Task: find the pressure at which LaAlO3 (R-3c) has a change in volume per atom of -5.80 %, give or take 0.20 %. Each run uses PET-OMAD-S in UPET. Runs are only possible at 3, 6, 9 and 12 GPa.

A first calculation at 9 GPa gives -4.42 %.

The result lies above the target, and one run gives no direction. So we also run at 6 GPa, which gives -3.04 %.

On a straight line through the last two results, the target lies at about 12.0 GPa. At 12 GPa, the nearest available setting, we get -5.77 %.

The result falls within the tolerance. No further runs are needed.